Among 11 crystals of space group R3m, I am looking for one with a shear modulus of 20.6 GPa, within 1.0 GPa. I calculate the shear modulus one candidate at a time with PET-MAD-S 1.6 in UPET 0.3.1. Before choosing, I collected the volume per atom of each candidate from earlier calculations, as shown in the following table.

| candidate | volume per atom (Å³) |
|---|---|
| Ga6InSb7 | 29.8 |
| Mg2Pb2As3P | 28.7 |
| Al3B2Sb3As2 | 22.5 |
| Si6SnC7 | 11.2 |
| BeGeAs2 | 20.0 |
| Al5Sb2P3 | 23.9 |
| RbK2Au3Sb2 | 31.7 |
| BePbAs2 | 23.8 |
| CuAgSn | 18.1 |
| BeSnAs2 | 22.5 |
| AlInBi2 | 35.2 |

Earlier results for crystals of space group R3m show that those with a larger volume per atom mostly have a lower shear modulus, and I used this to guide my choice.

First I calculated Al3B2Sb3As2, and the shear modulus is 40.3 GPa. The value is above the target. I therefore chose Al5Sb2P3, with its larger volume per atom of 23.9 Å³, and got 35.5 GPa. Since the result is too high, I moved to Mg2Pb2As3P, whose volume per atom is larger at 28.7 Å³. The result is 19.7 GPa. This crystal meets the target of 20.6 GPa, and I stopped the search here.